Calculations with SevenNet-l3i5 in SevenNet 0.13.0 determine the biaxial strain in the (010) plane at which ZnHgS2 (Cm) has a volume per atom of 23.843 Å³, to within 0.030 Å³. The available settings are limited to -1.5, -0.75, 0, +0.75 and +1.5 %.

First run, at -1.5 %: 23.157 Å³. Stretching a crystal usually gives it more volume. With the value too low, the next run uses 0 % and gives 23.481 Å³. By a linear estimate the target lies at about +1.68 %. The next run is at the nearest available setting, +1.5 %: 23.831 Å³. This is within tolerance. The search ends.